Search among crystals of space group I-4m2 for a specified formation energy

A formation energy of -0.410 eV/atom, to within 0.100 eV/atom, is sought among 12 crystals of space group I-4m2. One candidate at a time is calculated with r2SCAN+D3(BJ)-ATM in the unnamed plane-wave code.

Earlier calculations have given the mean nearest-neighbour distance for every candidate. These values are collected below.

```
candidate    mean nearest-neighbour distance (Å)
TiGeO4                                     1.891
SiGeSn2O8                                  1.749
Hf2SiGeO8                                  1.752
AlGa5In2As8                                2.477
In2AgAsSe2                                 2.624
In2CuAsS2                                  2.436
LuTaSi2O8                                  1.707
LaTaSiGeO8                                 1.780
YTaSi2O8                                   1.713
Ti2SiGeO8                                  1.723
Li2MgZrO4                                  2.092
Zr2SiGeO8                                  1.756
```

In earlier results for crystals of space group I-4m2, the mean nearest-neighbour distance and the formation energy mostly rise together: a larger mean nearest-neighbour distance is accompanied by a higher formation energy. The choice of candidates follows this trend. The first crystal calculated is TiGeO4, with a formation energy of -2.542 eV/atom. As the value lies below the target, AlGa5In2As8 is selected, having a larger mean nearest-neighbour distance of 2.477 Å. It gives -0.429 eV/atom. This is the crystal that was sought, and the search ends after two runs.